Which pressure brings the minimum direct gap of YAlO3 (cubic perovskite) to 4.129 eV within 0.004 eV? r2SCAN runs in VASP 6.6.1 decide it. The settings are limited to 0, 5, 10, 15 and 20 GPa.

First run at 10 GPa: 4.090 eV. Below target, direction unknown. Second run at 20 GPa: 4.128 eV. That meets the target of 4.129 eV within tolerance after two runs. Search complete.